The question for this part of the work was which of 11 crystals of the Cu3Au type that contain iridium reaches a Grüneisen parameter of 2.718, within 0.020. We answered it with PET-OMAD-S calculations in UPET, one candidate after another. As a starting point, the formation energy of each candidate, obtained in earlier calculations, is given in the table below.

<table>
<tr><th>candidate</th><th>formation energy (eV/atom)</th></tr>
<tr><td>Rh3Ir</td><td>−0.01</td></tr>
<tr><td>PdIr3</td><td>0.16</td></tr>
<tr><td>RhIr3</td><td>−0.01</td></tr>
<tr><td>TaIr3</td><td>−0.69</td></tr>
<tr><td>ZrIr3</td><td>−0.74</td></tr>
<tr><td>Pd3Ir</td><td>0.13</td></tr>
<tr><td>Pt3Ir</td><td>0.06</td></tr>
<tr><td>PtIr3</td><td>0.07</td></tr>
<tr><td>NbIr3</td><td>−0.60</td></tr>
<tr><td>Cu3Ir</td><td>0.13</td></tr>
<tr><td>CuIr3</td><td>0.20</td></tr>
</table>

Earlier results for crystals of the Cu3Au type that contain iridium show that those with a higher formation energy mostly also have a larger Grüneisen parameter, and this was used to guide the choice of candidates.

For ZrIr3, the first candidate, the Grüneisen parameter turned out to be 2.147. As that fell short of the target, Rh3Ir followed, a crystal with a higher formation energy (−0.01 eV/atom), and it gave 2.263. Since the value lay below the target, the next candidate was CuIr3, which has a higher formation energy of 0.20 eV/atom, and its calculation returned 2.712. With this result the sought crystal had been found, and no further candidates were examined.